Screening crystals of space group R3 for a given formation energy

This section looks for a formation energy of -1.035 eV/atom, within 0.050 eV/atom, among 12 crystals of space group R3. We compute the formation energy of each candidate separately, with PBE+U in VASP 6.6.1.

The known mean atomic mass of the candidates is as follows.

| candidate | mean atomic mass (u) |
|---|---|
| Ni3Hg3B4O12 | 46 |
| Mn2InBiO6 | 53 |
| Mn2CoMoO6 | 36 |
| Gd14Sn3As12 | 119 |
| NaNbCr2O6 | 32 |
| Na2GdAgI6 | 107 |
| K2VSi3O9 | 24 |
| AlNi3B6O15 | 20 |
| ScNi2SbO6 | 38 |
| CrCo2ReO6 | 45 |
| V2MnCoO6 | 31 |
| TiVNi2O6 | 31 |

Earlier work on crystals of space group R3 shows a trend. A higher mean atomic mass mostly comes with a higher formation energy. The next candidate is chosen with this in mind.

For K2VSi3O9, the first candidate, the formation energy is -2.933 eV/atom. The result is too low. We turn to a higher mean atomic mass and choose Gd14Sn3As12 (119 u). It yields -1.003 eV/atom. This is the crystal that was looked for. The search took two runs.